## Screening crystals of three elements to match a target effective hole mass

In this example we had 9 crystals of three elements and wanted to find one with an effective hole mass of 2.11 mₑ, within 0.07 mₑ. We calculated the effective hole mass with PBE in CP2K, one candidate at a time.

The minimum direct gap of each candidate was already known from earlier calculations. We listed these values in the table below.

```
candidate,structure,minimum direct gap (eV)
NaAg4I5,C2/m,1.41
Zn3P2O8,C2/c,3.40
Al4GaAs5,Imm2,1.37
Zr3HfO8,Immm,3.61
Sc4InN5,I4/m,1.51
Sr4Sb2O,I4/mmm,1.14
Ga2CS,R3m,1.10
HfTiO4,Pmmn,2.25
Cd5Se2S3,Cm,0.73
```

Among crystals of three elements, a larger minimum direct gap had mostly gone together with a larger effective hole mass in earlier results. This pattern helped us decide which candidate to try.

Our first calculation was for Al4GaAs5, which gave 0.19 mₑ. We were below the target. Following the rule of thumb, we tried Zn3P2O8, whose minimum direct gap of 3.40 eV is larger. The result was 3.37 mₑ. This was too high, so next we chose a crystal with a smaller minimum direct gap: HfTiO4, whose minimum direct gap is 2.25 eV. It gave 1.20 mₑ. After three runs, the search ended without finding the crystal. The results, together with the rule we followed, put its minimum direct gap between 2.25 eV and 3.40 eV. None of the remaining candidates lay in that window. The nearest value we obtained was 1.20 mₑ, for HfTiO4.